**Search over biaxial strain in its plane for a prescribed electron affinity of ZnCdCl4 (single layer)**

Target: electron affinity of ZnCdCl4 (single layer) equal to 4.01 eV, tolerance 0.01 eV. Variable: biaxial strain in its plane. Method: PW91. Program: Quantum ESPRESSO. Structures used in these calculations had been relaxed with PBE. Runs are available only at the following settings: 0, +0.5, +1 and +2 %.

At 0 %, the calculated value is 3.92 eV. Run 1 was made at an extreme setting, and its result was too low. The search therefore continues on one side only, with +1 %. Result: 4.01 eV. The tolerance is met. No further runs are made.